# Search among crystals of two elements for a given volume per atom

Goal: which of 13 crystals of two elements has a volume per atom of 26.6 Å³, within 0.8 Å³? Volume per atom calculated one candidate at a time, with PBE in VASP. Table of candidates with their known mean atomic mass:

| candidate | mean atomic mass (u) |
|---|---|
| CdTe (P4/nmm) | 120.0 |
| RuC2 (I4/mmm) | 41.7 |
| ZrH2 (fluorite) | 31.1 |
| KAg3 (Cu3Au type) | 90.7 |
| GdO (WC type) | 86.6 |
| BeTe3 (Im-3m) | 98.0 |
| TiGe4 (P-43m) | 67.7 |
| Be3Te2 (Pm-3m) | 56.4 |
| Sn2As3 (P6/mmm) | 92.4 |
| TaH4 (F-43m) | 37.0 |
| HfN2 (cubic Laves) | 68.8 |
| HfC3 (Cu3Au type) | 53.6 |
| ScPb2 (I4/mmm) | 153.1 |

Earlier results on crystals of two elements: mean atomic mass and volume per atom mostly rise together. A higher mean atomic mass usually means a larger volume per atom. This guides which candidate to try. First candidate: TaH4. Volume per atom: 5.9 Å³. Too low a result points to a higher mean atomic mass, and CdTe, at 120.0 u, is calculated next, yielding 38.9 Å³. From the last two results, a straight line points to a mean atomic mass of about 89.1 u. Ran KAg3 (90.7 u): 23.3 Å³. Linear estimate: mean atomic mass near 96.9 u. Nearest remaining candidate is BeTe3, at 98.0 u. Got 27.1 Å³. So this crystal meets the target of 26.6 Å³. Search finished after four runs.